# Search for a target density among crystals of space group I4/m

Calculations with PBE in the unnamed code are used to find which of 8 crystals of space group I4/m has a density of 6.2 g/cm³ to within 0.5 g/cm³, treating one candidate at a time. For all candidates, the mean atomic mass is available beforehand, as listed below.

| candidate | mean atomic mass (u) |
|---|---|
| MgZn4O | 50.3 |
| Al4Cu | 34.3 |
| ZnBe2Te5 | 90.2 |
| W4Mo | 166.3 |
| Y5F | 77.3 |
| NiPt4 | 167.8 |
| TiO2 | 26.6 |
| Cd2Se5 | 88.5 |

Earlier results for crystals of space group I4/m show that those with a higher mean atomic mass mostly have a higher density. This guides the choice of candidates.

The first candidate is Y5F, with a calculated density of 4.7 g/cm³. As the value is too low, a candidate with a higher mean atomic mass is selected, namely ZnBe2Te5, with 90.2 u. Its result is 5.9 g/cm³. This satisfies the tolerance, so the crystal is the one sought. The search required two runs in total.